Which of 11 crystals of space group R3m has a band gap of 0.66 eV, within 0.05 eV, is settled here by calculating the candidates one after another with WC in Quantum ESPRESSO. The crystal structures had been relaxed beforehand with PBEsol.

The mean atomic mass is already known for every candidate and is listed below.

```
candidate,mean atomic mass (u)
In5As4P,90
ZrNb4C2N3,53
TiSiC2,25
Al2Cu2Ag,58
Al2SbP,52
In2SbN,91
ZrSiC2,36
YSc3Ga3N7,38
GaBP2,36
Y2Sc2GaN5,41
HfSiC2,58
```

Earlier results for crystals of space group R3m show that those with a higher mean atomic mass mostly have a smaller band gap. This guides the choice among the candidates.

With TiSiC2 as the first candidate, the result is 1.22 eV. Since the value is too high, a crystal with a higher mean atomic mass is chosen next. This is ZrNb4C2N3, with 53 u, and it gives 0.00 eV. The last two results, joined by a straight line, point to a mean atomic mass of about 38 u. With 38 u, YSc3Ga3N7 comes closest of the remaining candidates. Its result is 0.64 eV. Here the tolerance is met, and this crystal is the one that was looked for.